The aim is to find the pressure that brings the lattice parameter c of NbO2 (rutile) to 2.837 Å within 0.002 Å. We calculate this with PBEsol in VASP. We compute this quantity only at 0, 3, 6, 9 and 12 GPa.

The first run, at 0 GPa, gives 2.887 Å. Because pressure usually shortens the lattice parameters and the present value is too high, we choose 6 GPa as the next setting. It gives 2.861 Å. From a linear estimate, the target lies at about 11.5 GPa. The nearest setting we can use is 12 GPa, and it yields 2.838 Å. With this value inside the tolerance around the target of 2.837 Å, the search concludes.